We search 12 crystals of space group Cm for a band gap of 0.43 eV within 0.04 eV, running PBE+D3(BJ) in GPAW on one candidate after another.

The table below lists the volume per atom of each candidate from earlier calculations.

| candidate | volume per atom (Å³) |
|---|---|
| Ti2TeSe2S | 21.259 |
| VPtTe2Se2 | 21.759 |
| AlCuI3Br | 29.387 |
| Si2Se3S | 26.168 |
| VSn2Se3S3 | 22.064 |
| Nb2WMoS8 | 17.689 |
| Sc3BiTe5Se | 28.178 |
| ZrHf3Se7S | 23.974 |
| YBi2SbS6 | 24.893 |
| AlGa4InAs6 | 23.900 |
| HfSn2Se2S4 | 23.454 |
| MoSnS4 | 19.512 |

Within crystals of space group Cm, a larger volume per atom mostly means a larger band gap, as earlier results show. This trend steers the selection. The search begins with MoSnS4. Its band gap comes out at 0.00 eV. To raise the value, we pick a crystal with a larger volume per atom, VSn2Se3S3 at 22.064 Å³. It gives 0.00 eV. The result falls short of the target. We move to a larger volume per atom and take YBi2SbS6 (24.893 Å³), which yields 0.98 eV. The linear estimate from the last two results points to a volume per atom near 23.305 Å³. We take HfSn2Se2S4 (23.454 Å³), the nearest of those left, and get 0.44 eV. That value meets the target, which identifies this crystal and ends the search.